In search of the right strain along [100] under uniaxial stress: the volume per atom of Ba2ScTaO6 (Pmm2)

At which strain along [100] under uniaxial stress does the volume per atom of Ba2ScTaO6 (Pmm2) come to 13.96 Å³, within 0.02 Å³? I tried to answer this with r2SCAN calculations in GPAW 26.7.0. The settings available to me were limited to -3, -1.5, 0, +1.5 and +3 %.

I started at 0 % and got 14.13 Å³. So far the value was too high. It is well established that stretching a crystal usually gives it more volume, so the next setting to try was −3 %, and it gave 13.95 Å³. This is within the tolerance, so the search is over.